You want to know which of 13 crystals of four elements comes to a formation energy of -2.187 eV/atom, give or take 0.100 eV/atom. I work through them one at a time with PBEsol in VASP 6.6.1.

Each candidate's mean atomic mass, already known beforehand, is in the table below.

| candidate | structure | mean atomic mass (u) |
|---|---|---|
| RbKCrF6 | F-43m | 32.28 |
| Tl2Pt4P3I3 | P3m1 | 138.56 |
| HfV2WO8 | Pmmm | 49.35 |
| ZrIrMo2Si4 | Pm | 73.46 |
| Sc2AlGaN4 | R3m | 30.33 |
| NaAgIBr | R3m | 84.42 |
| In4SbAsP2 | Cm | 89.74 |
| La2NiRuO6 | P4/mmm | 53.36 |
| MnFeCo3Ni3 | P4mm | 57.96 |
| Ti4Zn3SnO12 | Im-3 | 34.92 |
| ZnIn2SnO4 | P-3m1 | 59.72 |
| PtGeTeSe | R3m | 118.57 |
| Y2PBr2Cl | P4/mmm | 67.34 |

The choice follows a trend from earlier results for crystals of four elements: a higher mean atomic mass mostly comes with a higher formation energy.

1. First comes Y2PBr2Cl. Its formation energy is -1.658 eV/atom.
2. Too high, so I move to a lower mean atomic mass. HfV2WO8 has 49.35 u and comes out at -2.539 eV/atom.
3. A straight line through the last two results puts the target at a mean atomic mass of about 56.54 u. Of the crystals left, MnFeCo3Ni3 comes nearest (57.96 u), and it gives -0.008 eV/atom.
4. From the last two results, a straight line gives about 50.55 u for the mean atomic mass. I take La2NiRuO6 (53.36 u), the nearest candidate left, and get -2.218 eV/atom.

This meets the target -2.187 eV/atom within the tolerance, and the search ends with this crystal.